**Work function among films with (10-10) faces**

The target is a work function of 5.191 eV, within 0.050 eV, among 12 films with (10-10) faces. Each candidate is calculated in turn with LDA, using Quantum ESPRESSO 7.5.

Known values of the mean nearest-neighbour distance from earlier calculations are collected for all candidates here.

<table>
<tr><th>candidate</th><th>crystal structure</th><th>film</th><th>mean nearest-neighbour distance (Å)</th></tr>
<tr><td>Al2Fe4Ni3(10-10)</td><td>–</td><td>10 Å, Al at the surface</td><td>2.349</td></tr>
<tr><td>Ru(10-10)</td><td>hcp</td><td>4.6 Å</td><td>2.550</td></tr>
<tr><td>TaMoN2(10-10)</td><td>P-3m1</td><td>7.4 Å</td><td>2.110</td></tr>
<tr><td>Hf2CN(10-10)</td><td>R-3m</td><td>5.5 Å</td><td>2.058</td></tr>
<tr><td>NbN(10-10)</td><td>NiAs type</td><td>7.6 Å</td><td>2.125</td></tr>
<tr><td>AlCo2Pb2(10-10)</td><td>P-3m1</td><td>10.4 Å</td><td>2.455</td></tr>
<tr><td>Fe4Ni3Ru2(10-10)</td><td>–</td><td>10 Å, Ru at the surface</td><td>2.346</td></tr>
<tr><td>Mg2CdO3(10-10)</td><td>P-3m1</td><td>10.6 Å</td><td>2.012</td></tr>
<tr><td>CuSn(10-10)</td><td>NiAs type</td><td>3.5 Å</td><td>2.504</td></tr>
<tr><td>Ta2Nb2BC(10-10)</td><td>P-3m1</td><td>5.4 Å</td><td>2.229</td></tr>
<tr><td>RbC8(10-10)</td><td>P6/mmm</td><td>8.5 Å</td><td>1.580</td></tr>
<tr><td>NbSiC2(10-10)</td><td>P6_3mc</td><td>5.5 Å</td><td>1.899</td></tr>
</table>

For films with (10-10) faces, earlier results show that the work function is mostly larger where the mean nearest-neighbour distance is larger. This rule guides which candidate comes next.

The search opens with Hf2CN(10-10), whose work function comes out as 4.217 eV.

The value is below the target. A candidate with a larger mean nearest-neighbour distance, Ru(10-10) at 2.550 Å, gives 5.219 eV.

Here the crystal that was looked for is found, and no further candidates are needed.